Finding the biaxial strain in the (0001) plane that gives BaAlGeH (P3m1) a chosen density

We want to know at which biaxial strain in the (0001) plane the density of BaAlGeH (P3m1) reaches 4.811 g/cm³, within 0.005 g/cm³. We answer this with CHGNet 0.3.0+D3(BJ) calculations in the chgnet package. Runs are available at -2, -1, 0, +1 and +2 % and at no other settings.

At 0 %, the starting point, the calculation yields 4.750 g/cm³. The value obtained so far is too low. Since stretching a crystal usually lowers its density, the next run uses -2 %, which gives 4.808 g/cm³. The result is close enough to the target of 4.811 g/cm³, and no further runs are needed.